**Finding a target minimum direct gap within crystals of space group R3m**

Goal: a minimum direct gap of 1.48 eV, with a tolerance of 0.05 eV. Candidates: 12 crystals of space group R3m. Method: optB88-vdW in SIESTA 5.4.2, one crystal per run. Known in advance, the mean atomic mass of each candidate is listed below:

```
candidate  mean atomic mass (u)
LiLuH2F2                  36.99
Zn2SeS                    60.45
AlIn4P5                   64.11
GeSb2S4                   63.48
AlBP2                     24.93
InBN2                     38.41
TiSiC2                    24.99
ZnCdSeS                   72.21
WMoS4                     68.01
AlSe                      52.98
MgCdTe2                   97.98
Cd5Se2S3                  81.62
```

The choice rests on earlier results for crystals of space group R3m. There, the minimum direct gap is mostly smaller where the mean atomic mass is higher.

1. A first run on TiSiC2 returns a minimum direct gap of 1.39 eV.
2. The last result is below the target, so the search moves to a lower mean atomic mass. AlBP2, with 24.93 u, gives 1.49 eV.

With this result, the crystal sought is identified.